## Pressure required for a given volume per atom of SiO2 (I-42d)

At what pressure does the volume per atom of SiO2 (I-42d) equal 12.23 Å³ to within 0.20 Å³? This is determined by PBE calculations in VASP. The set of permitted settings is restricted to 0, 2.5, 5 and 7.5 GPa.

Run 1: at 0 GPa, result 15.64 Å³.

The current result is too high, and pressure lowers the volume per atom. The search therefore moves to 5 GPa. Result: 13.16 Å³.

From the last two runs a linear estimate gives about 6.9 GPa, so the next run is at 7.5 GPa, the nearest setting to it. It returns 12.34 Å³.

The tolerance is met, and no further runs are needed. The search took three runs.

The runs are summarized in the following table, in chronological order.

<table>
<tr><th>pressure (GPa)</th><th>volume per atom (Å³)</th></tr>
<tr><td>0</td><td>15.64</td></tr>
<tr><td>5</td><td>13.16</td></tr>
<tr><td>7.5</td><td>12.34</td></tr>
</table>